Finding the pressure that gives Ni2Pt2Si3Ge (Pm) the wanted lattice parameter a

The question here is at which pressure the lattice parameter a of Ni2Pt2Si3Ge (Pm) reaches 5.903 Å, within 0.005 Å. I answer it with calculations using PBE in SIESTA 5.4.2. For reference, the settings that can be run are 0, 2.5, 5, 7.5 and 10 GPa. Values in between cannot be computed directly.

At 7.5 GPa the result is 5.875 Å. The value so far is too low. Since pressure usually shortens the lattice parameters, the next run moves to 2.5 GPa, which gives 5.930 Å.

The straight line through the two latest points crosses the target at roughly 5.0 GPa. At 5 GPa, the nearest setting, the value is 5.904 Å. That is close enough to the target of 5.903 Å, and the search stops after three runs.